**Finding the pressure that gives Si2GeSn3N8 (Cm) a chosen lattice parameter b**

Calculations with r2SCAN in the unnamed code locate the pressure at which the lattice parameter b of Si2GeSn3N8 (Cm) comes to 6.059 Å, accepting a deviation of 0.004 Å. We compute this quantity only at 0, 2.5, 5 and 10 GPa.

At 2.5 GPa, the calculation yields 6.036 Å.

With the current value too low, we turn to 0 GPa, because pressure usually shortens the lattice parameters. This run yields 6.059 Å.

With this value inside the tolerance around the target of 6.059 Å, the search concludes.